**A target density among crystals that contain iridium**

Which of 12 crystals that contain iridium has a density of 13.4 g/cm³, within 0.2 g/cm³? We calculate the density for one candidate at a time with SevenNet-l3i5 in SevenNet 0.13.0. Each candidate's mean atomic mass is already available. The table lists it.

| candidate | structure | mean atomic mass (u) |
|---|---|---|
| IrRu6 | P-3m1 | 114 |
| CoIrRu2 | I4/mmm | 113 |
| Ni2Pt7Ir | Cm | 168 |
| HfNiIrSi2 | Cccm | 97 |
| IrBi2 | P2_1/c | 203 |
| IrSi | Pnma | 110 |
| CoNiIrMo | Pmmm | 101 |
| NiIrRu2Ge2 | P-4m2 | 100 |
| CoNiIrSi6 | I4mm | 53 |
| NiPd2IrSi4 | Pm | 72 |
| CoNiPt2Ir4Si8 | Cm | 94 |
| NiCuIrRu | P4mm | 104 |

Earlier results for crystals that contain iridium suggest a rule. Those with a higher mean atomic mass mostly show a higher density, and this steers the choice.

We start with HfNiIrSi2 and obtain a density of 11.0 g/cm³. The value is too low. IrRu6, with a higher mean atomic mass of 114 u, comes next and gives 13.5 g/cm³. This crystal meets the target of 13.4 g/cm³, and the search stops here.